Calculations with PBEsol in the unnamed plane-wave code determine at which biaxial strain in the (001) plane the static permittivity of ScNbO4 (P2/c) reaches 27.11, to within 0.05. Calculations are available only at 0, +1, +2 and +3 %.

At 0 %, the first run yields 26.65.

Since the first run sat at the edge of the available settings and fell short of the target, the search can move in one direction only. +1 % comes next and yields 26.75.

Still short of the target after a step in the right direction. Going on to +2 % gives 27.10.

The result lies close enough to 27.11, within the tolerance, and the search is complete.